**Finding a crystal with a set Young's modulus among crystals of space group P2/m**

Among 9 crystals of space group P2/m, one with a Young's modulus of 257.0 GPa is sought. The tolerance is 9.0 GPa. Calculations use PET-OMat-S in UPET and cover one candidate per run.

The following table gives the volume per atom of the candidates. These values come from earlier calculations.

```
candidate   volume per atom (Å³)
WMoTeO9                    15.24
HfTi7N8                     9.90
Ta3IrO8                    11.86
Co2NiRuSi8                 13.61
Ta8NbWC10                  11.17
FeCo2Ni                    11.02
CrCoB8                      7.30
Sc2AlIn3N6                 11.80
Nb6P5C                     15.77
```

Guide for the search: earlier results for crystals of space group P2/m. In these, the Young's modulus is mostly lower where the volume per atom is larger.

The search starts with Ta8NbWC10. The calculated Young's modulus is 440.7 GPa.

Too high. The next pick is Nb6P5C, whose volume per atom is larger, at 15.77 Å³. It gives 180.5 GPa.

A linear estimate from the last two results gives a volume per atom of about 14.42 Å³. The closest remaining candidate is Co2NiRuSi8, with 13.61 Å³. Its result is 133.3 GPa.

The result for Co2NiRuSi8 moved away from the target. This goes against the rule of thumb. The volume per atom is not all that counts. Since the value is too low, Sc2AlIn3N6 follows. Its volume per atom of 11.80 Å³ is smaller. The calculation gives 258.6 GPa.

Its value meets the target of 257.0 GPa within the tolerance. The search stops with this crystal.